Calculations with LAMMPS 22 Jul 2025 at the EAM level are employed to determine the pressure at which the change in volume per atom of NiCu7 (Cmmm) equals -4.3 % within 0.5 %. It should be kept in mind that the available settings are limited to 4, 8, 12 and 16 GPa.

The opening run is made at 8 GPa and returns -5.4 %. The result falls short of the target, but one run alone does not reveal which way to move, so a further calculation at 12 GPa follows and gives -7.5 %.

Since the last step led away from the target, the calculation is placed on the other side at 4 GPa and returns -2.8 %. The search ended without a suitable setting. The target of -4.3 % lies between the results for 4 GPa and 8 GPa, which are neighbours among the available settings, but neither falls within the tolerance. The closer of the two is 8 GPa, with -5.4 %, and a straight line between the two results reaches the target at about 6.3 GPa.